At which pressure does the mean nearest-neighbour distance of Sc2AlGaO6 (R3) come to 1.9235 Å, within 0.0010 Å? I answered this with calculations using PBEsol in VASP 6.6.1. Only 0, 2.5, 5, 7.5 and 10 GPa can be used as settings.

The first run, at 0 GPa, gives 1.9377 Å. I found the value to be too high. As pressure usually brings the atoms closer together, the next setting to try was 5 GPa, and it gave 1.9234 Å. The value is within the tolerance, so the search was complete after two runs.